The aim is to find the biaxial strain in the (001) plane at which the density of Mg2GeS2O2 (Cm) reaches 3.338 g/cm³ within 0.010 g/cm³. Each run uses PBEsol in VASP. Only the settings -1.2, 0, +1.2 and +2.4 % are available for calculation.

At +2.4 %, the first run yields 3.277 g/cm³. The search has so far given a value that is too low. We used the fact that stretching a crystal usually lowers its density to choose the next setting. That setting is +1.2 %. The result is 3.342 g/cm³. The target is met within the tolerance. The search ends with this run. Interpolating between the runs, the exact target of 3.338 g/cm³ lies at about +1.27 %.